We want to find, among 13 crystals that contain tantalum, a crystal with a mean nearest-neighbour distance of 2.856 Å, allowing 0.030 Å either way. The mean nearest-neighbour distance is calculated one candidate after another with PET-OMAD-S in UPET. The table below gives the mean atomic mass of each candidate, which is known in advance.

| candidate | structure | mean atomic mass (u) |
|---|---|---|
| TiTaSi4 | Amm2 | 57 |
| Ti3Ta3Si4 | Amm2 | 80 |
| Ta3As5 | P4/mmm | 115 |
| TaW3 | Cu3Au type | 183 |
| YTaO4 | Pmma | 56 |
| TaAs | WC type | 128 |
| HfTa2Si6 | C222 | 79 |
| TaNb2W3C5 | Cm | 89 |
| TaNbC2 | P-6 | 74 |
| Li7TaO6 | R3 | 23 |
| Zr3Hf2TaN6 | P3m1 | 75 |
| Ta4MoC5 | C2/m | 88 |
| YTaO4 | I4_1/a | 56 |

Earlier results for crystals that contain tantalum show that those with a higher mean atomic mass mostly have a larger mean nearest-neighbour distance, and we use this to guide the choice among the candidates. Beginning with Ti3Ta3Si4, we find 2.495 Å. Since the result is too low, we choose TaAs, whose mean atomic mass of 128 u is higher. The calculation gives 2.606 Å. This is too low, so we turn to a crystal with a higher mean atomic mass: TaW3, whose mean atomic mass is 183 u. It gives 2.858 Å. This is the crystal we were looking for, and it took three runs to find it.